The aim is to identify which of 12 single layers has an ionisation energy of 6.523 eV, within 0.070 eV. The ionisation energy is calculated for one candidate at a time, using PBE+D3(BJ) in VASP.

Earlier calculations provide the band gap for every candidate, as summarised in the following table.

\begin{tabular}{lr}
\hline
candidate & band gap (eV) \\
\hline
AlGaCl6 & 3.968 \\
GaTeCl & 2.298 \\
Zr2TiSe3S3 & 0.256 \\
ZnGeBr6 & 1.470 \\
GaIn5Te3Se3 & 1.502 \\
SiGe2P3 & 1.736 \\
HfPt3Se8 & 0.638 \\
Sc2Te2Se & 0.569 \\
MgAu2SiS4 & 1.880 \\
Sc2Te3 & 0.406 \\
TaWS4 & 0.000 \\
SnPb3I8 & 2.225 \\
\hline
\end{tabular}

Among single layers, a larger band gap has mostly been found together with a higher ionisation energy in earlier results, and the search is directed accordingly.

Starting with Sc2Te3, the result obtained is 5.167 eV. As the result is too low, a candidate with a larger band gap is taken next. For SnPb3I8 (2.225 eV), the calculation gives 5.981 eV. Since the result falls short of the target, the next candidate should have a larger band gap. GaTeCl, at 2.298 eV, is selected and yields 6.487 eV. With this result the search is complete after three runs. The crystal matches 6.523 eV within the tolerance.